# Finding the biaxial strain in the (0001) plane at which GaIn3Se3S (P3m1) reaches a target band gap

For GaIn3Se3S (P3m1), which biaxial strain in the (0001) plane brings the band gap to 0.26 eV? We accept a result within 0.02 eV. Calculations are done with PBE+D3(BJ), using Quantum ESPRESSO. Only -1, -0.5, 0, +0.5 and +1 % can be used as settings.

The search begins at 0 %, where the value is 0.44 eV. The value is too high. We do not yet know the direction, so we try +0.5 %. This gives 0.35 eV. The last two runs define a straight line. It meets the target at roughly +1.00 %. At +1 %, the nearest setting, we get 0.26 eV. Close enough. The search stops after three runs.